**Strain along [0001] under uniaxial stress needed for a given maximum zone-centre phonon frequency without LO shift in ZnCdSeS (P3m1)**

Which strain along [0001] under uniaxial stress gives ZnCdSeS (P3m1) a maximum zone-centre phonon frequency without LO shift of 292.30 cm⁻¹, within 0.40 cm⁻¹? Runs with LDA in CP2K settle it. Runs are possible only at the following settings: -2.4, -1.6, -0.8 and 0 %.

At −0.8 % the result is 286.81 cm⁻¹.

The result is too low, and a single run cannot tell which way to move. At 0 % it is 283.93 cm⁻¹.

A linear estimate from the last two runs puts the target near −2.33 %. The closest setting, −2.4 %, gives 292.40 cm⁻¹.

That result is close enough to 292.30 cm⁻¹. The search stops after three runs.